# Biaxial strain in its plane and the film height of HfO2 (single layer)

The task for HfO2 (single layer) is to find the biaxial strain in its plane that brings its film height to 1.86 Å, within 0.01 Å, using PBE calculations in VASP. Available settings for the runs: -1.2, 0, +1.2 and +2.4 %, and no others.

Run 1, at -1.2 %, comes out at 1.96 Å. With the starting run at the edge of the range and its value too high, all remaining candidates lie on one side. Result for +1.2 %: 1.89 Å.

From the last two runs, a linear estimate gives roughly +2.2 %. The closest setting that can be run is +2.4 %, and it yields 1.86 Å. Close enough to 1.86 Å. Done after three runs.